Matching a target formation energy within a set of crystals that contain gallium

The task is to identify, among 10 crystals that contain gallium, a crystal whose formation energy equals -0.55 eV/atom within 0.02 eV/atom. Calculations are performed with PBE in VASP for one candidate at a time. The table below gives the known mean atomic mass of all candidates.

| candidate | structure | mean atomic mass (u) |
|---|---|---|
| Al2Ga2AsN3 | P3m1 | 38.8 |
| AlGa2Sb3 | P3m1 | 88.6 |
| AlGaIn6Te8 | Amm2 | 112.9 |
| Al2Ga2Cu7 | P-6m2 | 58.0 |
| Nd3GaCoS7 | P6_3 | 65.5 |
| Zr2Mn12GaSn11 | P-6m2 | 85.3 |
| GaAg2Sn | P-6m2 | 101.0 |
| Al4Ga4Sb5As3 | P3m1 | 76.3 |
| LaScCrGa6 | F-43m | 72.7 |
| Ca2Al6Ga6Ni5 | R-3m | 50.2 |

For crystals that contain gallium, earlier results indicate that a higher mean atomic mass mostly comes with a higher formation energy, so the next candidate is picked accordingly.

1. We begin with Al4Ga4Sb5As3, and the calculation gives -0.22 eV/atom.
2. This is too high, so the next candidate should have a lower mean atomic mass. We choose Al2Ga2Cu7, whose mean atomic mass is 58.0 u, and obtain -0.12 eV/atom.
3. The result for Al2Ga2Cu7 moved away from the target, contrary to the rule of thumb, so the mean atomic mass is evidently not the only factor. The search continues nonetheless. To bring the value down toward the target, a crystal with a lower mean atomic mass is chosen next: Al2Ga2AsN3, at 38.8 u, which gives -0.55 eV/atom.

The crystal therefore matches the target within the tolerance and is the one the search was looking for.